Using VASP 6.6.1 with r2SCAN+D4, we looked for the pressure at which Li2Se (antifluorite) attains a band gap of 3.319 eV, accepting results within 0.007 eV. Runs are available at 0, 1.5, 3 and 6 GPa and at no other settings.

A first run at 3 GPa returns 3.381 eV. The result is above the target, but from one run the direction to take is unclear. A run at 1.5 GPa gives 3.416 eV. Following a straight line through the two most recent runs, we expect the target around 5.7 GPa. At 6 GPa, the nearest available setting, we obtain 3.314 eV. The result falls within the tolerance, so this setting is the one we keep.